Calculations with PBEsol in GPAW were used to find the biaxial strain in the (001) plane at which HfNiGe (half-Heusler) has a maximum zone-centre phonon frequency without LO shift of 262.49 cm⁻¹, within 1.00 cm⁻¹. Only -2, -1, 0, +1 and +2 % are available as settings for these runs.

At 0 %, the first run gave 250.59 cm⁻¹. Too low a value was obtained, and one run does not show which way to go. A second run at +2 % gave 239.72 cm⁻¹. A linear estimate from the last two runs puts the target at about -2.2 %, so the nearest setting available, -2 %, was used next. It gave 263.17 cm⁻¹. The target of 262.49 cm⁻¹ is met within the tolerance, so no further runs were needed.